### Target mean nearest-neighbour distance of HgSe (zinc blende): determination of the share of Hg replaced by Pb

The share of Hg replaced by Pb is sought at which HgSe (zinc blende) has a mean nearest-neighbour distance of 2.69 Å within 0.01 Å. Each run is an r2SCAN calculation in GPAW 26.7.0. The accessible settings are limited to 0, 25, 50, 75 and 100 %.

Starting at 25 % gives 2.73 Å. Since the result is too high and the direction is not yet known, a second run at 75 % follows, giving 2.81 Å. Turning to the other side, a run at 0 % gives 2.69 Å. The result is within the tolerance, so the search stops here, after three runs.